The question was which of 12 crystals that contain oxygen came to a density of 4.33 g/cm³, within 0.20 g/cm³. Candidates were calculated one after the other with LDA in ABINIT. Known beforehand, the mean atomic mass of each candidate is listed below.

```
candidate  structure  mean atomic mass (u)
HfSi2SnO8       Cmmm                  40.1
YAgO2       P6_3/mmc                  57.2
CaZnSi2O6       C2/c                  25.8
TiO2          rutile                  26.6
ZrTiSn2O6       P4mm                  47.3
Sr4Te3O        Pm-3m                  93.7
SrO        rock salt                  51.8
Si2GeO6         C222                  25.0
MgVPO6            Cm                  22.5
Ta2PbO6        P-31m                  73.9
BaHf2PbO6       I4mm                  79.8
MgP2O6          C2/m                  20.2
```

Among crystals that contain oxygen, a higher mean atomic mass had mostly gone with a higher density in earlier results. The search was steered by this.

1. A first calculation on Ta2PbO6 gave a density of 8.87 g/cm³.
2. Since the value was too high, the next candidate needed a lower mean atomic mass. MgVPO6, at 22.5 u, was run and gave 3.34 g/cm³.
3. From a straight line through the last two points, the target lay at a mean atomic mass of about 31.7 u. TiO2, at 26.6 u, was the closest match left, and it gave 4.40 g/cm³.

That matched the target of 4.33 g/cm³ within the tolerance, and the search among crystals stopped here.